The question is at which biaxial strain in the (0001) plane the density of Zn2TeSe (R3m) reaches 5.63 g/cm³, within 0.01 g/cm³. I answer it with PET-MAD-S 1.6 calculations in UPET. Keep in mind that the setup allows -3, -2, -1 and 0 % and nothing else.

Starting at 0 %, I get a value of 5.47 g/cm³.

At this point the result is too low, and stretching a crystal usually lowers its density. That points to -1 %, and the run there gives 5.55 g/cm³.

The linear estimate from the last two runs puts the target at about -2.0 %. At -2 %, the closest setting I can use, the value is 5.63 g/cm³.

This lies within the tolerance, so I stop the search.